The task is to find the biaxial strain in its plane at which the effective hole mass of In8Te4Se3S (single layer) reaches 0.224 mₑ, within 0.003 mₑ. This is determined by calculations with PBEsol in Quantum ESPRESSO 7.5. Calculations are available only at the following settings: 0, +0.75, +1.5 and +3 %.

At 0 %, the calculated value is 0.210 mₑ. Run 1 was made at an extreme setting. Its result falls short of the target, which leaves the settings on one side as the only candidates. +0.75 % follows and yields 0.215 mₑ. A straight line through the last two runs reaches the target at about +2.10 %. The nearest available setting is +1.5 %, which gives 0.223 mₑ. This is within the tolerance, and the search ends.